The aim here is to find the pressure at which In2Au (antifluorite) attains an electron mean free path at 300 K of 16.7 nm, to within 0.3 nm. The answer comes from calculations with PBEsol, run in the unnamed code. Calculations are available only at the following settings: 0, 2, 4 and 8 GPa.

Starting at 0 GPa gives a value of 15.6 nm.

With the extreme setting of the first run giving too low a result, every remaining candidate lay on a single side of it. Of these, 4 GPa was tried next, and the calculation returned 18.5 nm.

Drawing a straight line through the last two points places the target near 1.5 GPa. The run is made at 2 GPa, the nearest possible setting, and returns 16.9 nm.

The search is complete after three runs: at 2 GPa the value is 16.9 nm, within the tolerance.